The goal is a maximum zone-centre phonon frequency without LO shift of 352 cm⁻¹, within 9 cm⁻¹. We test 13 crystals that contain sulfur one by one, using PBE in GPAW.

Known values of mean nearest-neighbour distance from earlier calculations:

| candidate | structure | mean nearest-neighbour distance (Å) |
|---|---|---|
| Al2CuAgS4 | I-4 | 2.3233 |
| RbZn2AsS | I-4m2 | 2.5149 |
| TiS2 | Fd-3m | 2.4342 |
| ZnCdSeS | Pmm2 | 2.4596 |
| CdZnS2 | P3m1 | 2.4094 |
| Cd3SeS2 | P3m1 | 2.5785 |
| TiTl2As2S6 | P-3 | 2.4729 |
| BeS | zinc blende | 2.1160 |
| SnPb2TeS2 | P3m1 | 3.0028 |
| Hf3As2S3 | P-62m | 2.5927 |
| AgGaS2 | I-42d | 2.3898 |
| BaSeS | Cc | 2.6059 |
| Ge2SeS | R-3m | 2.7518 |

For crystals that contain sulfur, mean nearest-neighbour distance and maximum zone-centre phonon frequency without LO shift mostly move in opposite directions in earlier results. A larger mean nearest-neighbour distance therefore suggests a lower maximum zone-centre phonon frequency without LO shift. A first calculation, for ZnCdSeS, gives 256 cm⁻¹. Since the value is too low, we try Al2CuAgS4. Its mean nearest-neighbour distance of 2.3233 Å is smaller. The result is 432 cm⁻¹. A straight line gives about 2.3853 Å for the mean nearest-neighbour distance. Among the remaining crystals, AgGaS2 (2.3898 Å) is nearest. The result is 344 cm⁻¹. The result is close enough to 352 cm⁻¹, so this is the crystal looked for.